For ZnCd3Te2Se2 (Pm), the biaxial strain in the (001) plane is varied until the mean nearest-neighbour distance reaches 2.600 Å within 0.001 Å. All runs use PBE+D4 in CP2K 2026.2. Calculations can be performed at -2.25, -1.5, -0.75 and 0 % only.

The initial run is made at 0 % and gives 2.612 Å. The result is too high, and because stretching a crystal usually moves its atoms apart, the search moves to -0.75 %. This run gives 2.606 Å. A straight line through the last two runs reaches the target at about -1.50 %. The nearest available setting is -1.5 %, which gives 2.600 Å. The target of 2.600 Å is met within the tolerance after three runs.